## Picking a crystal from films that contain germanium by its ionisation energy

This search aims to find which of 12 films that contain germanium reaches an ionisation energy of 5.167 eV, to within 0.080 eV. The calculations use HSE06 in VASP, one crystal after another. The structures themselves were not optimized in this step but had already been relaxed with PBEsol.

Previous calculations supply the starting point here, namely the band gap of each candidate:

| candidate | crystal structure | film | band gap (eV) |
|---|---|---|---|
| GeSnTeSe(11-20) | R3m | 8.3 Å | 0.992 |
| SiGe(11-20) | P3m1 | 5.9 Å, H-capped | 2.189 |
| Ge2TeS(010) | Cm | 8.0 Å | 1.206 |
| Ge3N4(0001) | P6_3/m | 4.6 Å | 1.434 |
| Ge3TeSeS(11-20) | P3m1 | 7.9 Å | 1.110 |
| ZnGeN2(010) | Pna2_1 | 12.8 Å | 2.930 |
| Mg3Ge2O5(001) | – | 10 Å, Ge at the surface | 2.707 |
| Si2Ge(100) | C2/m | 11.7 Å, H-capped | 1.658 |
| Ge2SnO6(001) | C2/c | 8.0 Å | 2.593 |
| Ge4SnTe4S(11-20) | R3m | 4.2 Å | 1.117 |
| Ge3Sn(10-10) | P-3m1 | 7.2 Å, H-capped | 1.307 |
| Mg4SiGe(11-20) | R-3m | 11.2 Å | 0.618 |

In earlier calculations on films that contain germanium, a larger band gap has mostly been accompanied by a higher ionisation energy, which gives the search a sensible direction.

The search starts with ZnGeN2(010), which gives 6.841 eV. Since the value is above the target, the search moves to a crystal with a smaller band gap, namely Si2Ge(100) (1.658 eV), which gives 4.988 eV. That is too low, so the next candidate should have a larger band gap: SiGe(11-20), with 2.189 eV. It gives 5.160 eV. This is within the tolerance of the target value, so this crystal is the answer.